Tuning the volume per atom of In3Cu2Sn (Amm2) by pressure

For In3Cu2Sn (Amm2), the pressure is sought that gives a volume per atom of 19.962 Å³ to within 0.060 Å³. Each setting is evaluated with PBEsol in SIESTA. Calculations are available only at 0, 1.5, 3 and 4.5 GPa, so the question can be answered only for these settings.

At 3 GPa, the initial calculation yields 19.561 Å³. As the result is too low and pressure lowers the volume per atom, the search moves to 0 GPa. That run gives 20.388 Å³.

According to a linear estimate from the last two runs, the target lies at about 1.5 GPa. A run at the nearest available setting, 1.5 GPa, gives 19.948 Å³. That value is acceptable, and the search is complete.